For Fe2MoB4 (Immm), the biaxial strain in the (001) plane is varied until the in-plane stress equals −6.40 GPa within 1.00 GPa. All runs use r2SCAN in VASP. The available settings are limited to -2, -1, +1 and +2 %.

At +2 %, the first result is 10.92 GPa. The value so far is too high. Since more stretching needs more tensile stress, +1 % was run next. It gave 5.69 GPa. A straight line through the last two runs reaches the target at about −1.3 %. The nearest available setting, −1 %, gives −6.35 GPa. This result lies within the tolerance, so no further runs are needed. Total: three runs.